Task: find the biaxial strain in the (001) plane at which the mean nearest-neighbour distance of ZrN (rock salt) reaches 2.293 Å, within 0.003 Å. We answer this with r2SCAN calculations in the unnamed code. The available settings are -3, -2, -1 and 0 %. No other values can be used.

At −2 %, the first run gives 2.247 Å. With −1 % we get 2.270 Å. We chose this setting because the last value was too low and stretching a crystal usually moves its atoms apart. From the last two runs, a straight line points to about 0.0 %. We use 0 %, the nearest available setting. The result is 2.293 Å. The run at 0 % gives 2.293 Å. This is within the tolerance, so the search ends after three runs.